**The minimum direct gap of crystals that contain silicon and the search for a target value**

Which of 10 crystals that contain silicon has a minimum direct gap of 2.181 eV, within 0.200 eV? To find out, the minimum direct gap is calculated with HSE06@PBE in GPAW for one candidate at a time. The atomic positions and cell shapes had already been relaxed with PBE before the present calculations.

The table below gives the mean atomic mass of each candidate, which is known beforehand.

| candidate | mean atomic mass (u) |
|---|---|
| K2SiF6 (Fm-3m) | 24 |
| ZrSiSn2O8 (C2/m) | 40 |
| HfSi3O8 (C2/m) | 33 |
| Si3GeO8 (Immm) | 24 |
| HfSiGe2N4O2 (P1) | 44 |
| Si7Ge5 (P3m1) | 47 |
| Si2PbN4 (Cc) | 46 |
| Si7Ge8Sn (Cm) | 56 |
| ZrZn4Si2GeN8 (P1) | 37 |
| HfSiGe2O8 (P-1) | 40 |

Earlier results for crystals that contain silicon show that those with a higher mean atomic mass mostly have a smaller minimum direct gap. We use this to guide the choice among the candidates.

Starting with ZrSiSn2O8, we obtain a minimum direct gap of 3.922 eV.

The result lies above the target, and we therefore turn to a crystal with a higher mean atomic mass: Si7Ge5, whose mean atomic mass is 47 u. It gives 0.965 eV.

A straight line through the last two results puts the target at a mean atomic mass of about 44 u. Of the candidates left, HfSiGe2N4O2 comes nearest, at 44 u, and it gives 4.264 eV.

The linear estimate from the last two results is a mean atomic mass of about 46 u. Among the remaining crystals, Si2PbN4, with 46 u, is nearest, and its value is 2.165 eV.

With this value inside the tolerance, the search is complete after four runs, and this crystal is the one sought.